Target: a strain normal to the plane of -1.5 % for In7Te10 (R32), within 0.2 %. I vary the biaxial strain in the (11-20) plane and calculate with PBEsol, using the unnamed plane-wave code. Only -2.4, -1.2, +1.2 and +2.4 % can be computed, so I stay with those.

At -2.4 % the result is 2.1 %.

I need to correct a value that is too high. Given that a crystal that is stretched in a plane usually gets thinner across it, the setting to try is +1.2 %. It yields -0.8 %.

A linear estimate gives about +2.1 %. I take +2.4 %, the nearest setting, and get -1.5 %.

That is within the tolerance, so I stop here.